## A crystal with a target maximum zone-centre phonon frequency without LO shift among crystals of three elements

A maximum zone-centre phonon frequency without LO shift of 1078 cm⁻¹, within 30 cm⁻¹, is the target. The 13 candidates are crystals of three elements, and each is calculated individually with PET-OMat-S in UPET 0.3.1. Earlier calculations provide the bulk modulus of the candidates. The following table summarises them.

```
candidate  structure  bulk modulus (GPa)
GaAlN2          R-3m                 214
B4PN3             Pm                 272
Co3Cu3Pt2       P4mm                 172
Al2Si2O7       Fd-3m                 254
Ta3NbN4         Pmm2                 337
Ni2HgSn         P6mm                 104
In4As3P          R3m                  50
In2NiCu         C2/m                  87
Li6CoBi2       P-62m                  25
Sc3Te3N        P-62m                  46
EuPbTe2         R-3m                  36
Sc5TiN6        P-3m1                 202
Ti2CrN3       I4/mmm                 244
```

Within crystals of three elements, earlier results show a trend. Those whose bulk modulus is higher mostly have a maximum zone-centre phonon frequency without LO shift that is higher. This trend guides which candidate is taken next. GaAlN2 is calculated first. The result is 660 cm⁻¹. A result that is too low calls for a higher bulk modulus. The candidate B4PN3 has 272 GPa. It yields 1077 cm⁻¹. This crystal is therefore the one that was sought.